### Searching among crystals that contain aluminium for a crystal with a target longitudinal speed of sound

The task is to find, among 11 crystals that contain aluminium, one with a longitudinal speed of sound of 7.71 km/s ± 0.10 km/s. Candidates are calculated one after another with PBE+D3(BJ) in CP2K.

The volume per atom of each candidate is known from earlier calculations and is listed in the table below.

\begin{tabular}{lr}
\hline
candidate & volume per atom (Å³) \\
\hline
InAlSb2 (R3m) & 32.141 \\
Al3As2P (I-4m2) & 21.989 \\
AlBSbAs (R3m) & 20.933 \\
Al2GaInO6 (R3) & 9.870 \\
AlInSbP (P3m1) & 27.438 \\
AlP (wurtzite) & 20.204 \\
BaAlSi (P-6m2) & 27.044 \\
AlInP2 (R3m) & 22.875 \\
InAlN2 (P-4m2) & 12.944 \\
Al2GaSb2As (P3m1) & 27.236 \\
Al3SbAs2 (I-4m2) & 24.773 \\
\hline
\end{tabular}

Earlier results for crystals that contain aluminium show that those with a larger volume per atom mostly have a lower longitudinal speed of sound. This guides the choice of the next candidate.

1. We start with AlBSbAs. Its longitudinal speed of sound comes out as 5.72 km/s.
2. Since the value is too low, the next crystal should have a smaller volume per atom. The choice is Al2GaInO6, at 9.870 Å³, and it yields 7.75 km/s.

With this the search is complete. This crystal meets the target of 7.71 km/s within the tolerance.